### A target formation energy among crystals that contain zirconium

I wanted to find which of 13 crystals that contain zirconium has a formation energy of -0.882 eV/atom, within 0.100 eV/atom, calculating the formation energy for one candidate at a time with r2SCAN in VASP 6.6.1.

From earlier calculations I already have the mean nearest-neighbour distance for every candidate, as shown in the following table.

| candidate | structure | mean nearest-neighbour distance (Å) |
|---|---|---|
| BaSrZrTiO6 | P4/nmm | 2.154 |
| SrCaZrTiO6 | F-43m | 2.135 |
| ZrSiGe4Sn2 | Pm | 2.546 |
| ZrTiSn2O6 | R3m | 2.004 |
| ZrHf3Si4 | Pc | 2.578 |
| ZrHfAlN3 | P3m1 | 2.146 |
| ZrTi7S8 | P-6m2 | 2.486 |
| ZrHf4GeO12 | I222 | 1.881 |
| ZrHfTiAlN | Amm2 | 2.305 |
| CaZr2PbO6 | P4/mmm | 2.229 |
| ZrS2 | P2_1/c | 2.547 |
| ZrHf3C3N | Pmmm | 2.304 |
| Zr2Ti2Si5Ge3 | C2 | 2.619 |

Earlier results for crystals that contain zirconium link the two properties: a larger mean nearest-neighbour distance mostly means a higher formation energy. I pick the candidate accordingly.

I started with ZrS2 and obtained -1.756 eV/atom.

To bring the value up, I picked Zr2Ti2Si5Ge3, with a larger mean nearest-neighbour distance (2.619 Å), and got -0.458 eV/atom.

Linear estimate: mean nearest-neighbour distance of about 2.595 Å. Nearest remaining candidate: ZrHf3Si4, 2.578 Å. Result: -0.886 eV/atom.

With this result inside the tolerance, I have found the crystal, after three runs.